At which pressure does the effective hole mass of AlH3 (R-3c) reach 0.73 mₑ, give or take 0.02 mₑ? Calculations with revPBE+D3(BJ) in GPAW can answer that. The possible settings are 0, 5, 10, 15 and 20 GPa. Runs at other values are not an option.

The first run, at 0 GPa, gives 1.06 mₑ. The opening run sat at one end of the range of settings, and its value was too high. With only one direction left to explore, we move to 5 GPa, which produces 0.88 mₑ. The linear estimate from the last two runs is about 9.2 GPa. The nearest setting to that is 10 GPa, and the run there gives 0.74 mₑ. This meets the target of 0.73 mₑ within the tolerance, so no further runs are needed. In all, the search took three runs.